Here we have 9 crystals that contain indium, and we look for one with a minimum direct gap of 0.628 eV, within 0.070 eV. The minimum direct gap is calculated for one candidate at a time with SCAN in VASP. A different method, PBEsol, was used earlier to relax the crystal structures.

The mean atomic mass is already known for every candidate. Here it is:

\begin{tabular}{lrr}
\hline
candidate & structure & mean atomic mass (u) \\
\hline
AlIn3Sb4 & P-43m & 107.3 \\
AlIn3N4 & R3m & 53.4 \\
LaIn2PO6 & P-3m1 & 49.6 \\
ScIn2N3 & P-3m1 & 52.8 \\
AlGaInAs3 & Pmm2 & 72.7 \\
InAlN2 & R3m & 42.5 \\
YScInN3 & Cm & 48.5 \\
InAlSb2 & Pmn2\_1 & 96.3 \\
LaIn2AsO6 & P-3m1 & 53.9 \\
\hline
\end{tabular}

We can use a trend seen in earlier results for crystals that contain indium. Those with a higher mean atomic mass mostly have a smaller minimum direct gap, which tells us where to look.

1. Our first candidate, LaIn2PO6, gives 2.029 eV.
2. We are above the target, which points to a higher mean atomic mass. The next candidate is InAlSb2, with a mean atomic mass of 96.3 u, and it gives 0.630 eV.

This crystal meets the target of 0.628 eV, so no more candidates need to be checked. In total the search took two runs.